Finding the strain along [001] under uniaxial stress that gives HfMo3N4 (C2/m) a chosen mean nearest-neighbour distance

For HfMo3N4 (C2/m), we look for the strain along [001] under uniaxial stress that gives a mean nearest-neighbour distance of 2.162 Å, to within 0.001 Å. Each run is a PBEsol calculation in VASP 6.6.1. Only the settings -3, -2, -1 and 0 % are open to calculation, and no values in between can be tried.

The search opens with a run at 0 %, which gives 2.168 Å.
So far the value is too high. Physics gives a clear hint here: stretching a crystal usually moves its atoms apart. Following that hint, we move to −2 % and obtain 2.162 Å.
The search is finished, since this value is close enough to 2.162 Å. It took two runs.